Searching crystals with the rock-salt structure for a given lattice parameter a

Here's a search through 13 crystals with the rock-salt structure for a lattice parameter a of 6.09 Å (tolerance 0.08 Å). Each lattice parameter a is a PBEsol+D4 calculation in GPAW, done one candidate at a time. The table lists the mean atomic mass of each candidate, which was known beforehand:

| candidate | mean atomic mass (u) |
|---|---|
| MgS | 28.2 |
| ScS | 38.5 |
| KI | 83.0 |
| CsH | 67.0 |
| MnS | 43.5 |
| FeO | 35.9 |
| SnSe | 98.8 |
| ScAs | 59.9 |
| LiCl | 21.2 |
| KCl | 37.3 |
| PbSe | 143.1 |
| SnTe | 123.2 |
| CoO | 37.5 |

Earlier results for crystals with the rock-salt structure show that a higher mean atomic mass mostly goes with a larger lattice parameter a, so that's a useful guide for picking the next candidate.

1. Starting with LiCl, the calculated lattice parameter a is 5.03 Å.
2. Since the result is below the target, I picked a crystal with a higher mean atomic mass, CsH with 67.0 u, and got 6.14 Å.

It's within the tolerance, so this is the one. Total: two runs.